At which pressure does the change in volume per atom of Si5Ge3 (P-43m) come to -2.27 %, to within 0.09 %? This question is addressed through PET-MAD-S 1.6 calculations carried out in UPET 0.3.1. Calculations can be carried out only at the following settings: 0.5, 1, 1.5 and 2 GPa.

The initial run was made at 0.5 GPa and produced -0.61 %. The first run used the setting at one end of the range, and its value came out too high. That leaves only the settings on one side, so 1.5 GPa is tried next. It gives -1.77 %. A linear estimate from the last two results places the target at about 1.93 GPa. The run was made at 2 GPa, the closest setting available, and yielded -2.33 %. This lies within the tolerance of the target, and the search is concluded after three runs.